For GeSb2Te4 (R3m), the strain along [1-100] under uniaxial stress is varied until the calculated volume per atom equals 30.99 Å³ within 0.03 Å³. All runs use rev-vdW-DF2 in VASP 6.6.1. Calculations are available only at the settings -3, -1.5, 0, +1.5 and +3 %.

The first run, at +1.5 %, gives 31.32 Å³.

At this stage the value was too high. It is known that stretching a crystal usually gives it more volume. The search therefore turned to -1.5 %, and the result was 30.99 Å³.

The result falls within the tolerance, which ends the search after two runs.